Selection of a crystal with a chosen electron affinity from films with (11-20) faces that contain nitrogen

Among 15 films with (11-20) faces that contain nitrogen, one is sought whose electron affinity equals 2.669 eV to within 0.080 eV. Candidates are calculated one by one with PBEsol in SIESTA 5.4.2. Relaxation of the structures was done separately, with PBE, before the present calculations.

The band gap of each candidate is known from earlier calculations and is listed below.

| candidate | crystal structure | film | band gap (eV) |
|---|---|---|---|
| GaAlN2(11-20) | P3m1 | 4.8 Å | 1.5 |
| In4P3N(11-20) | R3m | 6.1 Å | 0.6 |
| Al5P3N2(11-20) | R3m | 5.4 Å | 0.6 |
| YAl2InN4(11-20) | P3m1 | 6.8 Å | 1.5 |
| Ga2PN(11-20) | P3m1 | 7.1 Å | 1.1 |
| Ga3AlN4(11-20) | P3m1 | 6.4 Å | 2.0 |
| ZnSiN2(11-20) | P3m1 | 7.7 Å | 1.1 |
| HgSnPN(11-20) | P3m1 | 3.9 Å | 1.4 |
| MgZrN2(11-20) | R-3m | 8.0 Å | 0.7 |
| GaInAsN(11-20) | P3m1 | 3.7 Å | 1.4 |
| ZnSnN2(11-20) | R3m | 6.8 Å | 0.3 |
| YAl3N4(11-20) | P3m1 | 4.9 Å | 1.6 |
| Al2PN(11-20) | R3m | 6.9 Å | 1.3 |
| InBPN(11-20) | R3m | 6.8 Å | 0.6 |
| SrMg2N2(11-20) | P-3m1 | 3.6 Å | 0.7 |

For films with (11-20) faces that contain nitrogen, earlier results indicate that the electron affinity is mostly smaller where the band gap is larger. This serves as a guide. Starting with In4P3N(11-20), the result is 4.393 eV. Since the value is too high, the search moves to a larger band gap. YAl3N4(11-20), with 1.6 eV, gives 2.644 eV. YAl3N4(11-20) gives 2.644 eV and satisfies the requirement. In total, two runs were made.